# Locating the biaxial strain in the (001) plane at which Ba2TiSnO6 (Fm-3m) attains a target mean nearest-neighbour distance

Using LAMMPS at the rigid-ion Morse level, we search for the biaxial strain in the (001) plane at which Ba2TiSnO6 (Fm-3m) attains a mean nearest-neighbour distance of 2.149 Å, to within 0.003 Å. Runs are available exclusively at -2.4, -1.2, 0, +1.2 and +2.4 %, and no intermediate settings were examined.

The search begins at 0 %, where the value is 2.175 Å. The present value is too high. Because stretching a crystal usually moves its atoms apart, the appropriate next setting is -1.2 %, and this yields 2.158 Å. Moving further in the same direction, to -2.4 %, is required, as the last step did not go far enough. The result is 2.143 Å. No admissible setting is found: -2.4 % and -1.2 % are neighbouring settings whose results bracket 2.149 Å, but neither lies within the tolerance. The nearest result, 2.143 Å, is obtained with -2.4 %, and a straight line between the two results reaches the target at about -1.9 %.